Finding the biaxial strain in the (111) plane that gives CoSi (P2_13) the wanted volume per atom

Using PBEsol in VASP 6.6.1, we look for the biaxial strain in the (111) plane at which the volume per atom of CoSi (P2_13) equals 10.885 Å³ to within 0.020 Å³. Keep in mind that calculations are available only at 0, +0.8, +1.6 and +2.4 %, so the answer has to be one of these settings.

A first run at 0 % gives 10.548 Å³.

So far the result is too low. Recall that stretching a crystal usually gives it more volume. Following that, we try +1.6 % next and obtain 10.766 Å³.

Drawing a straight line through the last two results, we expect the target at about +2.47 %. The nearest setting we can use is +2.4 %, and it gives 10.880 Å³.

This meets the target of 10.885 Å³ within the tolerance, so no further runs are needed.